The aim here is to find the biaxial strain in the (11-20) plane at which Cd5HgTe3S3 (P3m1) attains a volume per atom of 31.467 Å³, to within 0.050 Å³. The answer comes from calculations with PBE, run in VASP 6.6.1. Within this study, a crystal can be computed at -1, 0, +1 and +2 % only.

The search begins at 0 %, where the result is 31.152 Å³.
It is well established that stretching a crystal usually gives it more volume. As the current result was too low, the setting +2 % was the sensible next choice, and it returned 31.777 Å³.
A straight line through the previous two results meets the target at approximately +1.0 %. Running at the nearest available setting, +1 %, gives 31.443 Å³.
That is close enough to the target of 31.467 Å³, so the search stops after three runs.